We look for a crystal with an effective hole mass of 1.046 mₑ, give or take 0.070 mₑ, among 10 crystals that contain lead. The calculations use r2SCAN in GPAW 26.7.0 and are done for one candidate at a time.

From earlier calculations we already know the minimum direct gap of every candidate. These values are collected in the following table.

| candidate | structure | minimum direct gap (eV) |
|---|---|---|
| CsPbICl2 | P4/mmm | 1.8 |
| Pb4IBr7 | Cm | 3.0 |
| Ti4Pb2O9F2 | C2/m | 3.0 |
| CaZr2PbO6 | I-42m | 3.8 |
| TlPbI2Br | Pmmm | 1.8 |
| CdPbTe2 | I4/mcm | 0.6 |
| KPb2Br5 | I4/mcm | 3.5 |
| BaTi3Pb2O9 | Cmmm | 2.1 |
| MoPb2O5 | C2/m | 3.3 |
| HfTiPb2O6 | R3m | 3.1 |

Earlier calculations on crystals that contain lead show that the effective hole mass mostly increases with the minimum direct gap. This rule, which we apply only to crystals that contain lead, guides the choice.

Starting with TlPbI2Br, we find an effective hole mass of 0.369 mₑ. The result is below the target. The next candidate should have a larger minimum direct gap, so we take Pb4IBr7 (3.0 eV) and obtain 1.024 mₑ. Since this crystal meets the target, the search is finished after two runs.